Finding a target maximum zone-centre phonon frequency without LO shift among crystals of space group R3 that contain oxygen

Using MACE-MPA-0+D3(BJ) in MACE 0.3.16, we calculate the maximum zone-centre phonon frequency without LO shift of 13 crystals of space group R3 that contain oxygen one by one until one reaches 668.9 cm⁻¹, within 7.0 cm⁻¹. The mean atomic mass of each candidate is already known and is listed in the table below.

| candidate | mean atomic mass (u) |
|---|---|
| ZnCdSn2O6 | 51.12 |
| Y3GaO6 | 43.24 |
| Sc2AlInO6 | 32.77 |
| MgZnGe2O6 | 33.09 |
| ZrPbBi2O6 | 81.24 |
| Mg2TiGeO6 | 26.51 |
| Cd2GeSnO6 | 51.22 |
| LaYScAlO6 | 39.57 |
| GaBi3O6 | 79.27 |
| KLiNb2O6 | 32.78 |
| GdAl2GaO6 | 37.69 |
| ScAl2InO6 | 30.97 |
| LaGaIn2O6 | 53.43 |

For crystals of space group R3 that contain oxygen, previous results suggest a simple guide: where the mean atomic mass is higher, the maximum zone-centre phonon frequency without LO shift is mostly lower. The candidates are picked with this in mind. First calculated is Mg2TiGeO6, and the result is 700.6 cm⁻¹. The value is too high. A higher mean atomic mass should help, so MgZnGe2O6 (33.09 u) is next. Its result is 669.0 cm⁻¹. The search ends with MgZnGe2O6, whose value of 669.0 cm⁻¹ meets the target of 668.9 cm⁻¹. It took two runs.